Finding the strain along [100] under uniaxial stress that gives CoIr3Ru2 (Amm2) a chosen volume per atom

We want to know at which strain along [100] under uniaxial stress the volume per atom of CoIr3Ru2 (Amm2) reaches 13.15 Å³, within 0.01 Å³. We answer this with PBEsol calculations in VASP. Runs are available at -2, -1, 0, +1 and +2 % and at no other settings.

At 0 %, the starting point, the calculation yields 13.27 Å³. The value obtained so far is too high. Since stretching a crystal usually gives it more volume, the next run uses -1 %, which gives 13.21 Å³. At -2 %, the available setting closest to the linear estimate of -2.0 % from the last two runs, the result is 13.15 Å³. The result is close enough to the target of 13.15 Å³, and no further runs are needed.